Calculations with r2SCAN+D3(BJ) in GPAW were used to find the strain along [111] under uniaxial stress that brought the band gap of NaF (rock salt) to 7.260 eV, within 0.004 eV. The runs were limited to -1, 0, +1 and +2 %. No other settings were possible.

A first calculation at −1 % gave 7.341 eV. The first run had used a setting at one end of the range, and its result was too high. Only settings on one side were left, so 0 % came next. It gave 7.339 eV. Since the last step had not gone far enough, the next run went further, to +1 %, and gave 7.303 eV. A straight line through the last two runs reached the target at about +2.2 %. The nearest available setting was +2 %, which gave 7.261 eV. The result lay within the tolerance, so the search stopped there.